We have 8 crystals of space group R-3m and want the one whose refractive index is 2.386, give or take 0.040. Using PBE+D3(BJ) in the unnamed code, we compute the refractive index candidate by candidate.

From earlier calculations we already know the band gap of each candidate:

```
candidate  band gap (eV)
AgBiO2              0.93
AlCuSe2             0.98
ZnCl2               4.21
CdCl2               3.46
AlCuS2              1.41
AlCuO2              1.89
MgCl2               5.56
CaCl2               5.18
```

The choice is guided by earlier results for crystals of space group R-3m, in which those with a larger band gap mostly have a lower refractive index.

1. We begin with CdCl2, which gives 1.860.
2. Too low, so we move to a smaller band gap and try AlCuSe2 (0.98 eV), which gives 2.800.
3. By a linear estimate, the target should sit at a band gap near 2.07 eV. So we try AlCuO2, whose band gap of 1.89 eV is closest, and obtain 2.376.

That is within the tolerance, so the search is over.